The question here is which biaxial strain in the (0001) plane brings the density of ScTaInC (P6_3mc) to 9.11 g/cm³, within 0.02 g/cm³. We answer it with PBEsol calculations in GPAW. The choice is limited to the settings that can actually be calculated, namely -1.6, -0.8, 0, +0.8 and +1.6 %.

The search opens at 0 %, with a result of 9.01 g/cm³. With the current value too low, we can use a simple physical fact. Stretching a crystal usually lowers its density. Following this, the search moves to -0.8 % and obtains 9.12 g/cm³. That is close enough, and the search ends. To hit 9.11 g/cm³ exactly, interpolation between the runs points to roughly -0.727 %.